Using SevenNet-l3i5 in SevenNet 0.13.0, the maximum zone-centre phonon frequency without LO shift of 16 crystals that contain zinc is calculated one candidate at a time until one lies within 20 cm⁻¹ of 1578 cm⁻¹. Earlier calculations give the volume per atom for every candidate, as shown in the following table.

| candidate | volume per atom (Å³) |
|---|---|
| ZnCdCu2O4 (P4/mmm) | 10.826 |
| Zn3AsP (P-6m2) | 20.606 |
| Zn2PCl (P-6m2) | 21.364 |
| LiZnB2 (P-6m2) | 10.275 |
| MgZnAgSi (F-43m) | 16.907 |
| Zn2CuSnO4 (C2/m) | 13.392 |
| Ca2ZnCdSe4 (P4/mmm) | 24.439 |
| ZnCd2F6 (P-3m1) | 12.866 |
| ZnHgPb6S8 (P2/m) | 27.360 |
| MgZn2Cd2Te5 (Imm2) | 33.204 |
| Zn3Al2O6 (R3m) | 10.895 |
| MgZnSnO4 (Imma) | 11.855 |
| ZnCr4SnC2 (P-6m2) | 12.016 |
| ZnSiSbP (I2_12_12_1) | 23.209 |
| Mg3Zn3Se2S4 (Cm) | 19.823 |
| ErZnPb (half-Heusler) | 24.443 |

Among crystals that contain zinc, a larger volume per atom has mostly gone with a lower maximum zone-centre phonon frequency without LO shift in earlier results, and the search uses this as a guide.

1. The first candidate is Zn2CuSnO4, with a maximum zone-centre phonon frequency without LO shift of 589 cm⁻¹.
2. This lies below the target. With its smaller volume per atom of 10.275 Å³, LiZnB2 is calculated next and gives 1590 cm⁻¹.

This crystal meets the target of 1578 cm⁻¹ within the tolerance, and the search stops.